Finding the biaxial strain in the (010) plane that gives WSiGe (C2/m) a chosen mean nearest-neighbour distance

The aim here is to find the biaxial strain in the (010) plane at which WSiGe (C2/m) has a mean nearest-neighbour distance of 2.595 Å, within 0.003 Å. The mean nearest-neighbour distance was calculated with PBEsol in GPAW. Only the settings -2.4, -1.2, 0, +1.2 and +2.4 % are accessible in these calculations.

Starting at 0 %, we obtain 2.615 Å. Our value is too high. We know that stretching a crystal usually moves its atoms apart, so the next setting to try is −1.2 %, and it yields 2.597 Å. That result lies within the tolerance, so the search stops after two runs.